## On the biaxial strain in the (001) plane required for a given minimum direct gap of ScAlO3 (C2/m)

For ScAlO3 (C2/m), the biaxial strain in the (001) plane is sought at which the minimum direct gap comes to 4.06 eV, within 0.02 eV. Each run is a calculation with LDA in CP2K 2026.2. These calculations start from structures that had already been relaxed with PBEsol. The set of settings at which calculations were possible is limited to 0, +1.5, +3 and +4.5 %.

At 0 %, the initial run yields 4.25 eV.

A value that is too high at an extreme setting leaves only one direction open. Accordingly, +3 % was examined next, and it gave 4.06 eV. The target is thus reached within the tolerance, and the search ends here.